At which share of Hf replaced by Zr does Hf2Si3Ge (C2) reach a lattice parameter a of 5.110 Å, within 0.003 Å? PET-OMat-S calculations in UPET 0.3.1 answer this. Only the settings 0, 25, 50, 75 and 100 % are available for runs.

A first run at 25 % yields 5.122 Å. The value exceeds the target. A second run at 0 %, to find the direction, gives 5.108 Å. This is within the tolerance of the target, so the search ends.